For Ba2Ag2SeC (P-6m2), the lattice parameter a depends on the pressure. The search seeks a lattice parameter a of 4.3912 Å, within 0.0006 Å. The calculations use UPET with PET-MAD-S 1.6. The possible settings are 0, 0.5, 1 and 1.5 GPa. Values between them were not calculated.

The search starts at 0 GPa. This gives 4.3945 Å.

So far the value was too high. The search moved to 1 GPa because pressure usually shortens the lattice parameters. This run gave 4.3888 Å.

A straight line through the last two runs reaches the target at about 0.58 GPa. The nearest available setting is 0.5 GPa. It gives 4.3911 Å.

This is within the tolerance, and the search ended.

All runs are given in the following table. They appear in the order in which they were made.

| pressure (GPa) | a (Å) |
|---|---|
| 0 | 4.3945 |
| 1 | 4.3888 |
| 0.5 | 4.3911 |